Search among 10 crystals that contain magnesium for a transverse speed of sound of 2.70 km/s, within 0.08 km/s. Method: r2SCAN in the unnamed code, one candidate per run.

Volume per atom from earlier calculations, by candidate:

```
candidate           volume per atom (Å³)
Mg6Te5Se (C2/m)                    25.35
MgZrN2 (P3m1)                      12.70
Mg2Cd3Te5 (I-4m2)                  34.65
MgAlInO4 (R3m)                     11.13
Mg6Se5S (R3)                       25.66
Mg2Bi3SbO12 (Cmm2)                 12.33
Mg2ZnCdO4 (Amm2)                   13.43
MgNb2O6 (C2/m)                     12.39
Mg3P2 (P-3m1)                      19.44
YMgAg (P-62m)                      23.46
```

Earlier results for crystals that contain magnesium show that those with a larger volume per atom mostly have a lower transverse speed of sound. This guides the choice of candidates. Starting with Mg2Cd3Te5, the calculation gives 1.68 km/s. The value is too low. Mg6Te5Se, with a smaller volume per atom of 25.35 Å³, comes next and gives 2.73 km/s. With a target of 2.70 km/s, this crystal meets the criterion, and no further crystals are needed.